At which biaxial strain in the plane normal to [001] does the pressure of CuAu (P4/mmm) come to 4.8 GPa, within 0.2 GPa? Runs with r2SCAN in the unnamed plane-wave code were made to find out. The set of settings was fixed in advance at -4.93, -4.08, -3.08, -1.4, -0.44 and +1.86 %, so runs could be made at these values only.

A first run at -4.08 % gave 3.3 GPa.

Because stretching a crystal lowers the pressure in it and the value so far was too low, the setting -4.93 % was tried next. It gave 4.7 GPa.

The result fell within the tolerance, and no further runs were needed.